**Adjusting the biaxial strain in the (001) plane to reach a target density in BaZrO3 (cubic perovskite)**

At which biaxial strain in the (001) plane does the density of BaZrO3 (cubic perovskite) reach 6.126 g/cm³, within 0.009 g/cm³? To answer this I ran calculations with CHGNet 0.3.0+D3(BJ) in the chgnet package. As it stands, we can compute results at -2.25, -1.5, -0.75 and 0 % and at no other settings.

At 0 %, the first calculation gave 6.062 g/cm³.

With the result too low, I relied on the fact that stretching a crystal usually lowers its density. That points towards -1.5 %, which gave 6.185 g/cm³.

Drawing a straight line through the last two results, one arrives at about -0.78 %. The closest setting available is -0.75 %, and it gave 6.127 g/cm³.

As this is within the tolerance, no further runs were needed. The search took three runs in total.

The following table summarises each run in turn, from first to last.

```json
[
  {"strain (%)": 0, "density (g/cm³)": 6.062},
  {"strain (%)": -1.5, "density (g/cm³)": 6.185},
  {"strain (%)": -0.75, "density (g/cm³)": 6.127}
]
```